# Search among crystals of four elements for a given transverse speed of sound

I searched 11 crystals of four elements for a transverse speed of sound of 1.817 km/s within 0.070 km/s. The transverse speed of sound of each candidate was computed individually with MACE-MPA-0 in MACE.

For all candidates the mean atomic mass is known beforehand, as shown here.

```
candidate    structure  mean atomic mass (u)
TiVCN             P4mm                  31.2
SiGePbN4            Pm                  52.0
TiCrSiN            R3m                  35.5
ZrHf2Nb3N6        P3m1                  67.6
Mg2Cd6Se5S3         Cm                  75.9
HfNb2NiSi4          Pm                  66.9
CoNi2RuSi8        R-3m                  41.8
La4Te3SO4           Cm                  86.2
CaLa2SiO6          R-3                  44.2
Au2PtSnO4        P-3m1                  96.5
Al3AsP2O12          C2                  22.8
```

The choice was guided by earlier results for crystals of four elements, in which a higher mean atomic mass mostly came with a lower transverse speed of sound. I began with CaLa2SiO6, which gave 2.930 km/s. The value was too high. ZrHf2Nb3N6 has a higher mean atomic mass (67.6 u) and gave 3.201 km/s. Against expectation, ZrHf2Nb3N6 moved the value away from the target, and the mean atomic mass is therefore not the whole story. With the result too high, a higher mean atomic mass was called for, and La4Te3SO4 (86.2 u) came next, giving 1.785 km/s. That places the crystal within the tolerance, and the search among the candidates ended there.